### Finding the biaxial strain in its plane at which ScTeCl (single layer) reaches a chosen film height

This part asks at which biaxial strain in its plane the film height of ScTeCl (single layer) comes to 3.02 Å, with a tolerance of 0.01 Å. To answer this, calculations were run with PET-MAD-S 1.6 in UPET 0.3.1. No settings other than 0, +1, +2 and +3 % can be used in the calculations.

The search starts at 0 %, where the result is 3.12 Å. Since the first result was too high and it came from the setting at the very end of the range, the search had to move in the only direction left. This led to +1 %, which gave 3.09 Å. Following a straight line through the last two points, the target should be reached at about +3.3 %. At +3 %, the closest setting available, the result is 3.02 Å. With this value inside the tolerance, the search is finished.